Among 11 crystals of three elements, one with a maximum zone-centre phonon frequency without LO shift of 1011 cm⁻¹, within 30 cm⁻¹, is sought. Candidates are calculated one at a time with PBEsol in VASP. The mean nearest-neighbour distance of each candidate, known from earlier calculations, is listed below.

\begin{tabular}{lr}
\hline
candidate & mean nearest-neighbour distance (Å) \\
\hline
ZrTi3O8 (C222) & 1.94 \\
W2MoSi6 (Fmmm) & 2.59 \\
ScAl2N3 (Immm) & 2.04 \\
HfSi2C3 (Cmc2\_1) & 1.93 \\
TlPI4 (Cmmm) & 2.85 \\
NiRuSi4 (R-3m) & 2.35 \\
ScHO2 (Pnma) & 1.43 \\
LiIn2Rh (Heusler) & 2.78 \\
NiPbC (half-Heusler) & 2.46 \\
CoNi2Cu (Pmm2) & 2.43 \\
TiVGe2 (Pmm2) & 2.63 \\
\hline
\end{tabular}

For crystals of three elements, earlier results show that a larger mean nearest-neighbour distance mostly goes with a lower maximum zone-centre phonon frequency without LO shift, and this guides the choice. The search starts with NiPbC, which gives 212 cm⁻¹. Since the result is too low, ZrTi3O8 is taken next, with its smaller mean nearest-neighbour distance of 1.94 Å. It gives 821 cm⁻¹. Drawn through the last two results, a straight line meets the target at a mean nearest-neighbour distance of about 1.78 Å. Nearest among those left is HfSi2C3, at 1.93 Å. It yields 845 cm⁻¹. This result is too low, so a crystal with a smaller mean nearest-neighbour distance is taken next: ScHO2, with a mean nearest-neighbour distance of 1.43 Å. It gives 2898 cm⁻¹. No untried candidate has a mean nearest-neighbour distance between 1.43 Å and 1.93 Å, the interval indicated by the results and by the rule guiding the search. The search therefore stops, with the 845 cm⁻¹ of HfSi2C3 as the nearest result.